### Crystals that contain zirconium: crystal with a given formation energy

Task: among 9 crystals that contain zirconium, find one with a formation energy of −0.46 eV/atom (tolerance 0.07 eV/atom). Method: PBE, in CP2K, one candidate per run. The table lists the volume per atom of each candidate as obtained in earlier calculations.

| candidate | structure | volume per atom (Å³) |
|---|---|---|
| ZrHf2SnO8 | P1 | 11.99 |
| ZrTiNbN3 | Imm2 | 10.97 |
| ZrHf | R-3m | 22.97 |
| ZrHfSe4 | P-4m2 | 24.18 |
| ZrNbPb2O6 | P4/m | 14.22 |
| ZrAlNi | P-62m | 16.04 |
| Zr3HfS8 | R-3m | 19.30 |
| ZrTi2WSi4 | Pm | 15.36 |
| ZrHfTi2Ge4 | P2/m | 17.90 |

Among crystals that contain zirconium, a larger volume per atom has mostly gone with a higher formation energy in earlier results. The choice of candidate follows this trend.

Starting with ZrTi2WSi4, the formation energy comes out as −0.58 eV/atom. Too low. Next candidate, larger in volume per atom: ZrAlNi (16.04 Å³), with −0.67 eV/atom. Against the rule of thumb, ZrAlNi moved the result away from the target. Volume per atom alone does not decide, and the search goes on. Since the last result is too low, the next candidate has a larger volume per atom: ZrHfTi2Ge4, at 17.90 Å³, giving −0.48 eV/atom. The target is −0.46 eV/atom, and this crystal meets it. Total: three runs.